Screening crystals of three elements by band gap

This section looks for a band gap of 1.85 eV among 10 crystals of three elements, with a tolerance of 0.10 eV. Calculations use WC in GPAW and are done one by one. Structures were taken from an earlier relaxation with PBE.

We already have the mean atomic mass for every candidate, as follows.

| candidate | structure | mean atomic mass (u) |
|---|---|---|
| ZnPbS2 | P4/mmm | 84.17 |
| GaIn3P4 | Cm | 67.26 |
| HfAlNi | P-62m | 88.06 |
| Ga8P5N3 | I-4m2 | 47.17 |
| LaCuO2 | R-3m | 58.61 |
| ZnSiCl6 | R-3 | 38.27 |
| LiCo6Bi4 | P-6m2 | 108.77 |
| SiCO4 | F222 | 17.35 |
| SrCd2P2 | P-3m1 | 74.88 |
| CrWP2 | P3m1 | 74.45 |

Earlier results for crystals of three elements show that those with a higher mean atomic mass mostly have a smaller band gap. This guides the choice. First candidate: LaCuO2. Result: 2.46 eV. The value is above the target, so we pick a higher mean atomic mass. CrWP2 has 74.45 u and gives 0.00 eV. A linear estimate from the last two results gives a mean atomic mass of about 62.54 u. The closest remaining candidate is GaIn3P4 (67.26 u), which gives 0.40 eV. The search stopped after three runs. According to the results and the search rule, the wanted mean atomic mass lies between 58.61 u and 67.26 u. No untried candidate has a mean atomic mass in this range. The closest result was 2.46 eV, for LaCuO2.